# Search among crystals that contain tungsten for a target density of states near the Fermi level

Which of 11 crystals that contain tungsten has a density of states near the Fermi level of 0.59 states/eV per atom, within 0.02 states/eV per atom? The density of states near the Fermi level is calculated with LDA in SIESTA 5.4.2, one candidate at a time. The crystal structures had been relaxed beforehand with a different method, PBEsol.

The table below gives the known mean atomic mass of every candidate.

| candidate | mean atomic mass (u) |
|---|---|
| CoAgW4 (R-3m) | 150.4 |
| TiWN (P3m1) | 81.9 |
| TaW2 (CdI2 type) | 182.9 |
| W2B (I4/mcm) | 126.2 |
| TiTaWC3 (Imm2) | 74.8 |
| NbWC (P3m1) | 96.3 |
| W3Mo5 (C2/m) | 128.9 |
| NbWGe4 (C2/m) | 94.5 |
| WMoC2 (Pmm2) | 76.0 |
| ZrWN (P4/nmm) | 96.4 |
| WN (WC type) | 98.9 |

Within crystals that contain tungsten, earlier data show that crystals with a higher mean atomic mass mostly also have a higher density of states near the Fermi level. This is used to direct the search. First, NbWC is calculated, giving 0.36 states/eV per atom. This is too low, so a crystal with a higher mean atomic mass is taken next: W2B, whose mean atomic mass is 126.2 u. It gives 0.58 states/eV per atom. With the target at 0.59 states/eV per atom, this result is close enough, and the search concludes with this crystal.